The aim was to find the isotropic strain at which the shortest interatomic distance of MgSe (rock salt) came to 2.711 Å, within 0.005 Å. The runs used LDA in the unnamed plane-wave code. Only a fixed set of settings was available for the simulations: -3, -2, -1.5, -1, -0.5, 0, +0.5, +1, +1.5, +2 and +3 %.

Starting at 0 %, the calculation returned 2.696 Å.

The value so far was too low. Since stretching the lattice lengthens the bonds, the next run used +2 %, which gave 2.750 Å.

Fitting a straight line to the last two runs gave an estimate of about +0.56 %. The closest available setting was +0.5 %, and it yielded 2.709 Å.

This result fell within the tolerance, so no further runs were needed. In all, the search took three runs.

Each run mentioned above is listed here in the order in which it was done.

\begin{tabular}{lr}
\hline
strain (\%) & shortest distance (Å) \\
\hline
0 & 2.696 \\
2 & 2.750 \\
0.5 & 2.709 \\
\hline
\end{tabular}